This search went through 12 crystals that contain silicon to find one with a bulk modulus of 148.1 GPa, within 7.0 GPa, with the bulk modulus obtained for each candidate in turn from rigid-ion Morse calculations in LAMMPS 22 Jul 2025.

Before the search began, we collected the mean nearest-neighbour distance of each candidate from earlier calculations, as shown in the table.

```json
[
  {"candidate": "Zr2TiSi3O12 (P2)", "mean nearest-neighbour distance (Å)": 1.67},
  {"candidate": "TiSiO4 (Pmma)", "mean nearest-neighbour distance (Å)": 1.66},
  {"candidate": "Zn4SiGeO8 (P3m1)", "mean nearest-neighbour distance (Å)": 1.77},
  {"candidate": "Mg4SiSnO8 (I-4)", "mean nearest-neighbour distance (Å)": 1.81},
  {"candidate": "SiGe2SnO8 (P-1)", "mean nearest-neighbour distance (Å)": 1.85},
  {"candidate": "Mg4SiGeSn2O12 (R3)", "mean nearest-neighbour distance (Å)": 1.92},
  {"candidate": "Zn4SiGe3O12 (R3)", "mean nearest-neighbour distance (Å)": 1.86},
  {"candidate": "ZnSiO3 (R32)", "mean nearest-neighbour distance (Å)": 1.85},
  {"candidate": "Mg4SiGeO8 (I-4)", "mean nearest-neighbour distance (Å)": 1.75},
  {"candidate": "MgZn3Si2Ge2O12 (P1)", "mean nearest-neighbour distance (Å)": 1.72},
  {"candidate": "Mg2Zn2SiSnO8 (Imm2)", "mean nearest-neighbour distance (Å)": 1.84},
  {"candidate": "SiSn3O8 (C2/m)", "mean nearest-neighbour distance (Å)": 1.92}
]
```

We used a trend seen in earlier results for crystals that contain silicon: a larger mean nearest-neighbour distance mostly went with a higher bulk modulus.

1. Mg4SiGeO8 was taken first, and its bulk modulus came out at 112.9 GPa.
2. With the result too low, we chose Mg4SiSnO8, whose mean nearest-neighbour distance of 1.81 Å was larger. Its calculation gave 98.7 GPa.
3. Against expectation from the rule of thumb, the value for Mg4SiSnO8 moved away from the target, so other factors besides mean nearest-neighbour distance played a part. The search was continued. Since the value was too low, the next candidate had a larger mean nearest-neighbour distance. This was Zn4SiGe3O12, with a mean nearest-neighbour distance of 1.86 Å, and it gave 236.7 GPa.
4. A linear estimate based on the last two results gave a mean nearest-neighbour distance of about 1.83 Å. Mg2Zn2SiSnO8, with 1.84 Å, came nearest of the candidates left and gave 150.3 GPa.

This crystal met the requirement, and no further candidates were checked.